### Screening crystals of three elements for a target value of minimum direct gap

We seek, among 11 crystals of three elements, a crystal with a minimum direct gap of 5.87 eV to within 0.20 eV. Each candidate is calculated in turn with HSE06, using VASP 6.6.1. It should be said that the structures were not relaxed in these calculations but had been relaxed beforehand with r2SCAN. The mean atomic mass is already known for every candidate and is listed in the table below.

```json
[
  {"candidate": "Al4Sb3As", "structure": "R3m", "mean atomic mass (u)": 68.52},
  {"candidate": "YGaN2", "structure": "C2/m", "mean atomic mass (u)": 46.66},
  {"candidate": "Si4Ge11Sn", "structure": "Pm", "mean atomic mass (u)": 64.37},
  {"candidate": "MgCr2O4", "structure": "I4_1/amd", "mean atomic mass (u)": 27.47},
  {"candidate": "InAlN2", "structure": "Cm", "mean atomic mass (u)": 42.45},
  {"candidate": "AlBN2", "structure": "Pmn2_1", "mean atomic mass (u)": 16.45},
  {"candidate": "Sc3GaO6", "structure": "R3", "mean atomic mass (u)": 30.06},
  {"candidate": "Si5GeN8", "structure": "Pm", "mean atomic mass (u)": 23.22},
  {"candidate": "WSnO4", "structure": "P2_13", "mean atomic mass (u)": 61.09},
  {"candidate": "CaCuAs", "structure": "P-62m", "mean atomic mass (u)": 59.52},
  {"candidate": "HfTiO4", "structure": "P2_12_12", "mean atomic mass (u)": 48.39}
]
```

Earlier results for crystals of three elements show that those with a higher mean atomic mass mostly have a smaller minimum direct gap. This guides the choice among the candidates.

We begin with CaCuAs, for which the calculation gives 0.25 eV. This is too low, so a crystal with a lower mean atomic mass comes next: AlBN2, whose mean atomic mass is 16.45 u. It gives 6.02 eV. This is the crystal that was sought, and the search ends here.